**Finding a crystal with a target minimum direct gap among crystals that contain gallium**

Using GPAW with PBE+D3(BJ)+SOC, we calculate the minimum direct gap of 10 crystals that contain gallium one by one until one comes to 0.6 eV, within 0.1 eV. All crystals entered the calculations in structures previously relaxed with PBE. We start from the mean atomic mass of each candidate, already available and shown below.

```
candidate          mean atomic mass (u)
GaIn3P4 (P-43m)                   67.26
Ga2CS (R3m)                       45.88
Ga2AsP (P-4m2)                    61.34
GaP (wurtzite)                    50.35
GaAlN2 (R3m)                      31.18
Ga2AsP (R3m)                      61.34
AlGa2SbP2 (I-4m2)                 58.36
AlGa2P3 (P3m1)                    43.23
GaAlN2 (P3m1)                     31.18
GaAlP2 (R3m)                      39.66
```

The choice is guided by earlier results for crystals that contain gallium: where the mean atomic mass is higher, the minimum direct gap is mostly smaller.

Starting with Ga2AsP (P-4m2), we obtain 0.8 eV. Since the value is above the target, we turn to GaIn3P4, with a higher mean atomic mass of 67.26 u. It returns 0.6 eV. This is within the tolerance, so this crystal is the one sought.